### Finding the right transverse speed of sound among crystals of three elements

Here the search runs over 11 crystals of three elements: the aim is a transverse speed of sound of 2.2 km/s, within 0.1 km/s, and each candidate is calculated on its own with r2SCAN in VASP.

The mean atomic mass of each candidate is already known, and is listed below.

| candidate | mean atomic mass (u) |
|---|---|
| Cs4SeS (R-3m) | 107.1 |
| InCuSe2 (P-4m2) | 84.1 |
| CdHg4S5 (Imm2) | 107.5 |
| AlGa2N3 (P3m1) | 34.7 |
| MgCd2Te3 (P6_3mc) | 105.3 |
| Sc3AlN4 (R-3m) | 27.2 |
| LuTlSe2 (R-3m) | 134.3 |
| K2PtCl4 (P4/mmm) | 59.3 |
| NbCu3S4 (I-42m) | 51.5 |
| NbPbO3 (cubic perovskite) | 69.6 |
| Al4Sb3P (Pmm2) | 63.0 |

Earlier results for crystals of three elements show that those with a higher mean atomic mass mostly have a lower transverse speed of sound, which helps to guide the choice. The search opens with K2PtCl4, and the result is 1.6 km/s. To bring the value up, the next choice has a lower mean atomic mass: NbCu3S4, at 51.5 u, giving 2.1 km/s. This crystal is the one the search set out to find.